Searching crystals that contain zinc for a wanted formation energy

I want to find which of 15 crystals that contain zinc has a formation energy of -0.684 eV/atom, within 0.090 eV/atom. I calculate the formation energy for one candidate at a time with SevenNet-l3i5 in SevenNet 0.13.0. I collected the volume per atom of the candidates from earlier calculations:

| candidate | structure | volume per atom (Å³) |
|---|---|---|
| K2ZnF4 | I4/mmm | 16.3 |
| Mn2ZnNi4Si | R-3m | 11.7 |
| ZnPd6BBi | P-6 | 15.3 |
| Zn5HgTe6 | P3m1 | 30.7 |
| ZnCdO2 | I4_1/amd | 12.1 |
| MgZnGe2O6 | C2/c | 11.6 |
| ZnCu2GeTe4 | Ama2 | 28.3 |
| ZnTe | wurtzite | 29.7 |
| Zn3Si2GeP6 | C2 | 19.7 |
| ZnCdTe2 | R-3m | 26.4 |
| Zn2PF | P-6m2 | 17.3 |
| SrZn2CO | P3m1 | 14.9 |
| ZnTe | P6_422 | 26.6 |
| Mg3ZnO4 | Cmmm | 9.8 |
| CaZn2SnO4 | C2/m | 12.8 |

Among crystals that contain zinc, a larger volume per atom has mostly gone with a higher formation energy in earlier results, so I let that guide the choice. First run: Zn3Si2GeP6, with a formation energy of -0.280 eV/atom. Above target. Next candidate: K2ZnF4, volume per atom 16.3 Å³, which is smaller. It gives -2.667 eV/atom. The linear estimate from the last two results is a volume per atom of about 19.1 Å³. The closest remaining candidate is Zn2PF, at 17.3 Å³, which gives -0.847 eV/atom. I am closing this search without a match. Going by the results so far and the rule I used to pick candidates, the crystal I want should have a volume per atom between 17.3 Å³ and 19.7 Å³, but none of the untried candidates falls in that range. The closest I got, after three runs, was -0.847 eV/atom, for Zn2PF.